We look for the biaxial strain in the (0001) plane that brings the strain normal to the plane of Hg4Se3S (P3m1) to 2.2 %, with a tolerance of 0.2 %. Each run uses Stillinger-Weber in LAMMPS. You can run the calculation only at -2.4, -1.2, +1.2 and +2.4 %.

The search begins at +2.4 %, which gives -2.2 %. So far the result is too low. We know that a crystal that is stretched in a plane usually gets thinner across it. This tells us which side to search, and the next run uses -1.2 %, which gives 1.1 %. Drawing a straight line through the last two results puts the target near -2.4 %. The run at -2.4 %, the nearest setting, gives 2.1 %. That meets the target within the tolerance. The search ends here, after three runs.